Searching among crystals that contain oxygen for a chosen Young's modulus

Here, 10 crystals that contain oxygen are candidates for a Young's modulus of 109.14 GPa, with a tolerance of 6.00 GPa. Their Young's moduli are calculated singly with MACE-MPA-0, run in MACE, until one fits. The table below lists the candidates together with their volume per atom, as obtained in earlier calculations.

| candidate | volume per atom (Å³) |
|---|---|
| NaTa2BiO6 (Fm-3m) | 13.1 |
| AuAsO2 (R-3m) | 15.1 |
| Ba2Sr2RuMoO8 (Amm2) | 15.3 |
| ScNbSi2O8 (I-4m2) | 10.8 |
| ZrHf2SnO8 (Immm) | 12.9 |
| ScGaCu2O4 (P312) | 12.3 |
| InPbO2 (P4/mmm) | 17.0 |
| LiSbO2 (R-3m) | 13.0 |
| Ca3ZnO (Pm-3m) | 22.8 |
| MgCuO2 (R3m) | 12.0 |

In crystals that contain oxygen, as earlier calculations show, a larger volume per atom mostly coincides with a lower Young's modulus. The search takes this tendency as its guide.

The first candidate is ScGaCu2O4, whose Young's modulus comes out as 126.45 GPa.

With the value above the target, NaTa2BiO6 is chosen for its larger volume per atom of 13.1 Å³. Its result is 191.63 GPa.

Contrary to expectation, NaTa2BiO6 lies further from the target. The volume per atom alone does not decide the outcome, and the search goes on. Since the value is too high, the next candidate should have a larger volume per atom. InPbO2, with 17.0 Å³, gives 78.12 GPa.

A linear estimate from the last two results gives a volume per atom of about 15.9 Å³. Ba2Sr2RuMoO8 is nearest among those left. Its volume per atom is 15.3 Å³, and it gives 108.13 GPa.

This crystal fulfils the requirement, and no further candidates need to be examined.